Using PET-OMAD-S in UPET, candidates from 8 crystals of space group P3m1 are calculated one after another to find a maximum zone-centre phonon frequency without LO shift of 631.27 cm⁻¹, within 20.00 cm⁻¹. From earlier calculations, the mean nearest-neighbour distances of the candidates are as follows.

```
candidate   mean nearest-neighbour distance (Å)
GaInAs2N4                                 2.007
AlIn3Sb3P                                 2.665
BaAlSiH                                   2.142
GaIn2Sb2P                                 2.607
InAlN2                                    1.980
Hf3Ti3C4                                  2.153
MgCd3TeSe3                                2.636
ZnCdTeSe                                  2.571
```

The choice draws on earlier results for crystals of space group P3m1: those with a larger mean nearest-neighbour distance mostly show a lower maximum zone-centre phonon frequency without LO shift.

The search opens with GaIn2Sb2P, which gives 301.02 cm⁻¹. With the result too low, Hf3Ti3C4 is chosen for its smaller mean nearest-neighbour distance of 2.153 Å. It yields 639.14 cm⁻¹. Its value matches the target of 631.27 cm⁻¹ within the tolerance, so the search ends here.